Target: a Young's modulus of 63 GPa, within 8 GPa, among 12 crystals of space group C2/m. Each candidate is calculated with SevenNet-0+D3(BJ) in SevenNet, one after the other. For each candidate, the volume per atom is already known from earlier calculations:

| candidate | volume per atom (Å³) |
|---|---|
| Mg8ZnCdO10 | 9.826 |
| Na2Nb4O11 | 14.736 |
| Sc3AlIn2N6 | 11.192 |
| ZrHf4S10 | 21.509 |
| Sr2ZnTeO6 | 12.732 |
| Y2InCu3O6 | 14.912 |
| Sc5AlN6 | 10.685 |
| ScAl2Cu3O6 | 10.793 |
| Zr2HfSiO8 | 11.589 |
| AlInSi2O7 | 10.845 |
| Bi4Se3S3 | 26.985 |
| Sn2Se3S | 24.232 |

In crystals of space group C2/m, the Young's modulus is mostly lower when the volume per atom is larger, as earlier results show. The search uses this trend to pick candidates.

The search starts with Mg8ZnCdO10, which gives 211 GPa. With the value too high, ZrHf4S10 follows, with a larger volume per atom of 21.509 Å³. It yields 63 GPa. This crystal meets the target of 63 GPa, found after two runs.